We have 14 crystals that contain lead and want the one whose band gap is 0.473 eV, within 0.100 eV. Each candidate gets its own SCAN calculation in VASP, one after another. The earlier calculations give us the formation energy of every candidate, as the table shows:

\begin{tabular}{lr}
\hline
candidate & formation energy (eV/atom) \\
\hline
Si5Sn2Pb (Cmm2) & 0.23 \\
TaPbO3 (cubic perovskite) & -2.24 \\
Ag2PbPBr (Cmmm) & 0.05 \\
ZrPbSeO2 (P4/mmm) & -2.05 \\
Pb2SeS (P4/mmm) & -0.61 \\
Pb2SbI (P3m1) & -0.28 \\
SiSn2Pb5 (R3m) & 0.18 \\
SiPbO4 (Cmmm) & -1.72 \\
CsPbF3 (cubic perovskite) & -2.72 \\
AgPb (P4/mmm) & 0.11 \\
Si3Sn2Pb3 (R3m) & 0.33 \\
Ag2PbAsI (P3m1) & -0.15 \\
Ba3PbO4 (Amm2) & -2.48 \\
ZrAl2PbO6 (R32) & -2.90 \\
\hline
\end{tabular}

We lean on earlier results for crystals that contain lead here, which show that those with a higher formation energy mostly have a smaller band gap.

The first calculation is for Ag2PbPBr, and the result is 0.000 eV. The value is too low. The next choice is therefore Pb2SeS, which has a lower formation energy of -0.61 eV/atom, and its result is 0.469 eV. This is the one we wanted, and the search ends after two runs.